# Finding the biaxial strain in the (010) plane that gives Ga2O3 (C2/m) a chosen minimum direct gap

This part searches for a value of the biaxial strain in the (010) plane that brings the minimum direct gap of Ga2O3 (C2/m) to 2.35 eV. Results within 0.02 eV count as a match. The method is PBEsol, and the program is the unnamed code. We were limited to runs at -1.5, 0, +1.5 and +3 %.

The first run, at +1.5 %, gives 2.11 eV. The first result is too low. It is not yet clear which way to go. To find out, a run at +3 % follows. It gives 1.95 eV.

The last change took the value further from the target. The next setting, 0 %, lies in the opposite direction. It gives 2.24 eV. A linear estimate from the last two runs puts the target near -1.1 %. The closest setting I can use is -1.5 %. The result there is 2.35 eV. This value is close enough to 2.35 eV. No further runs are needed.